### How I picked one of the crystals of three elements for its refractive index

Which of 13 crystals of three elements has a refractive index of 3.307, within 0.070? I worked through them one at a time with PBEsol calculations in VASP. For each candidate, the minimum direct gap is known from earlier calculations and is shown below.

```
candidate,structure,minimum direct gap (eV)
MgZn4S5,I-4,2.32
CaMg2Sb2,P-3m1,1.36
Li3NbO8,I-42m,2.44
LiNbO3,Amm2,3.27
SnSiO4,P-6m2,2.78
TiZnN2,P3m1,1.36
ZrSiO4,Pmc2_1,4.86
TiSnO3,Amm2,1.86
RbO3F,R3m,2.37
LuNbO4,P2/c,3.58
CsLiS,P6_3/mmc,2.30
HgAl2Se4,I-4,1.46
MgHfN2,I-42d,2.52
```

For crystals of three elements, earlier results show that those with a larger minimum direct gap mostly have a lower refractive index, so I used that to guide the choice.

The first candidate is CsLiS, and its refractive index comes out as 2.009. To bring the value up, CaMg2Sb2 is chosen for its smaller minimum direct gap (1.36 eV). Result: 3.277. This is the one, and the search ends here.